Finding the biaxial strain in its plane that gives NbReMo2S8 (single layer) a chosen minimum direct gap

The biaxial strain in its plane is varied until the minimum direct gap of NbReMo2S8 (single layer), calculated with RPBE in Quantum ESPRESSO, lies within 0.010 eV of 1.210 eV. Before these calculations, all structures had been relaxed with PBEsol. Calculations are available only at 0, +1, +2 and +3 %.

The first run, at +2 %, gives 1.115 eV. The value is too low. With one run the direction is unknown, so a second is made at +3 %, giving 1.042 eV. By a straight line through the last two points the target lies at about +0.7 %. The run at +1 %, nearest to it, gives 1.186 eV. The step was in the right direction but too short. Going on to 0 % gives 1.244 eV. The target of 1.210 eV falls between the results for the adjacent settings 0 % and +1 %, and neither is within the tolerance. Interpolation gives about +0.6 %. Of the settings available, +1 % is closest, with 1.186 eV.